Candidates among crystals that contain tungsten for a specified density

Question: which of 12 crystals that contain tungsten reaches a density of 13.979 g/cm³, within 0.400 g/cm³? I compute candidates one by one using MS2 in VASP. Below, I list the known mean atomic mass of every candidate.

| candidate | structure | mean atomic mass (u) |
|---|---|---|
| AlRu3W2 | P4/mmm | 116.31 |
| Ba2MnWO6 | Fm-3m | 60.94 |
| AlW2C | P6_3/mmc | 101.67 |
| W5MoN6 | P-6m2 | 91.60 |
| ZrNbWC3 | P3m1 | 67.33 |
| WN | WC type | 98.92 |
| BaWO3 | cubic perovskite | 73.83 |
| TiWCN | R3m | 64.43 |
| WO3 | P4/nmm | 57.96 |
| Ir3W | Cu3Au type | 190.12 |
| Zr2HfW3N6 | P3 | 83.04 |
| WMo2 | P4/mmm | 125.25 |

Within crystals that contain tungsten, earlier results link a higher mean atomic mass to a higher density in most cases. I let this steer the search. The search begins with Zr2HfW3N6, with a density of 11.966 g/cm³. The result is below the target. Next is AlW2C, whose mean atomic mass is higher at 101.67 u. It gives 13.085 g/cm³. From a straight line through the two latest results, the target lies near a mean atomic mass of 116.55 u. AlRu3W2, with 116.31 u, is closest and gives 13.798 g/cm³. This crystal meets the target, which ends the search after three runs.